The pressure is sought at which GaAlAs2 (P-4m2) has a mean nearest-neighbour distance of 2.4459 Å (tolerance 0.0020 Å). Runs are done with PBEsol in VASP. Runs can only be made at the following settings: 0, 1, 2 and 3 GPa.

The initial calculation is made at 0 GPa and returns 2.4561 Å. Status: the value is too high. It is known that pressure usually brings the atoms closer together. Setting 1 GPa lies on the side this indicates, and its result is 2.4451 Å.

That meets the target of 2.4459 Å within the set tolerance, so no further runs are needed. Interpolation gives approximately 0.93 GPa for an exact value of 2.4459 Å.